**Search among sheets that contain silicon for a given ionisation energy**

Among 8 sheets that contain silicon, the search is for one with an ionisation energy of 6.769 eV within 0.070 eV, using r2SCAN+D3(BJ) calculations in the unnamed code, one candidate at a time. Listed below is the band gap of every candidate, as obtained in earlier calculations.

```
candidate                form  band gap (eV)
ScSiSe3              2 layers           1.56
SiSbTe3              2 layers           1.06
SiS2       parallel, S over S           1.71
SiTe2                2 layers           1.41
SiS                  2 layers           0.35
SiBiTe3              2 layers           1.41
Al2Si4O11        single layer           5.17
YSiTe3           single layer           1.30
```

The choice draws on earlier results for sheets that contain silicon: those with a larger band gap mostly show a higher ionisation energy.

A first calculation, for Al2Si4O11, yields an ionisation energy of 7.267 eV.

Too high. Next comes SiS2, whose band gap is smaller, at 1.71 eV, and its result is 6.734 eV.

This crystal is the one the search was looking for, found after two runs.